Target: an elastic constant C11 of 369 GPa, within 7 GPa, among 9 crystals that contain nitrogen. Method: PW91 in SIESTA, one candidate per run. The table below summarises the formation energy for each candidate, taken from earlier calculations.

```
candidate  structure  formation energy (eV/atom)
Sc2InN3        P-3m1                      -1.397
Y2InN3         P-3m1                      -1.308
ScV2BrN2       P-6m2                      -1.190
NbMoN2         P-6m2                      -0.854
YSc2N3        I4/mmm                      -2.123
Al3P2N         I-4m2                      -0.747
ScInN2          R-3m                      -1.013
K10IN3         P-6m2                      -0.012
ZnGeN2           R3m                      -0.209
```

A guide for the search comes from earlier results for crystals that contain nitrogen. Within this group, a higher formation energy mostly goes with a lower elastic constant C11.

ScV2BrN2 is calculated first, and its elastic constant C11 is 265 GPa.

Because the last result falls short of the target, Sc2InN3 is taken next for its lower formation energy of -1.397 eV/atom. Its result is 371 GPa.

This value satisfies the tolerance, and the search among the crystals stops with this one.